Which of 8 crystals that contain yttrium has a band gap of 4.4 eV, within 0.1 eV? To find out, the band gap was calculated for one candidate after another with DD-r2SCANH in VASP 6.6.1. The crystal structures had already been relaxed with r2SCAN before these calculations were done.

The mean atomic mass was already available for all the candidates and is listed below.

| candidate | structure | mean atomic mass (u) |
|---|---|---|
| Na3Y2ScO6 | C2/m | 32.31 |
| YVO4 | I4_1/a | 33.97 |
| Y2ScAg3O6 | C2/m | 53.53 |
| Y2ScCu3O6 | C2/m | 42.45 |
| YBiO3 | P-3m1 | 69.18 |
| Y2ScAu3O6 | C2/m | 75.81 |
| LaYSc3BiO9 | Cm | 47.71 |
| YScV2O8 | I-4 | 30.31 |

Previous results indicate that, for crystals that contain yttrium, those with a higher mean atomic mass tend to have a smaller band gap. I used this to select the candidates.

The calculation for YScV2O8, the first candidate, gives 4.6 eV. Since the result is too high, I moved to Na3Y2ScO6, whose mean atomic mass is higher at 32.31 u, and this gives 7.6 eV. For Na3Y2ScO6 the value went the wrong way, which shows that the mean atomic mass does not decide everything. The search carries on from here. Since the result is too high, I moved to YBiO3, whose mean atomic mass is higher at 69.18 u, and this gives 3.6 eV. The result falls short of the target, so Y2ScAg3O6 was chosen for its lower mean atomic mass (53.53 u). It gives 4.4 eV. Since this is within the tolerance, the search ended here with the crystal that was being looked for, having needed four runs.